### Screening lead-doped crystals for a target substitution energy

Search among 11 lead-doped crystals for a substitution energy of 2.246 eV, within 0.200 eV. Method: PET-OMat-S in UPET, one candidate per run.

Previously calculated distances to the site's neighbours of the candidates are as follows.

\begin{tabular}{lrrr}
\hline
candidate & crystal structure & defect & mean distance to neighbours (Å) \\
\hline
FeNi3 & Cu3Au type & Pb-doped, cell of 32 atoms & 2.64 \\
BiSb3Te4Se2 & – & Pb-doped, sheet, cell of 20 atoms & 3.13 \\
Fe6PdPt & P4/mmm & Pb-doped, cell of 32 atoms & 2.72 \\
Zr2HfCN2 & P3m1 & Pb-doped, cell of 24 atoms & 2.50 \\
Mg2WB6 & P6/mmm & Pb-doped, cell of 36 atoms & 2.69 \\
Ti3In & P6\_3/mmc & Pb-doped, cell of 24 atoms & 2.98 \\
Ba3In2O5F2 & I4/mmm & Pb-doped, cell of 24 atoms & 2.22 \\
BaMg2Ge2 & I4/mmm & Pb-doped, cell of 25 atoms & 3.00 \\
AlB2 & P6/mmm & Pb-doped, cell of 54 atoms & 2.58 \\
CaMn2Sb2 & P-3m1 & Pb-doped, cell of 30 atoms & 2.78 \\
AlBN2 & P-4m2 & Pb-doped, cell of 32 atoms & 2.09 \\
\hline
\end{tabular}

Among lead-doped crystals, a larger distance to the site's neighbours mostly goes with a lower substitution energy, according to earlier results. The search uses this.

1. The first candidate is Pb-doped CaMn2Sb2, with a substitution energy of 1.009 eV.
2. That is too low. Next comes a crystal with a smaller distance to the site's neighbours: Pb-doped FeNi3, at 2.64 Å. It gives 2.130 eV.

This crystal matches the target of 2.246 eV. The search ends after two runs.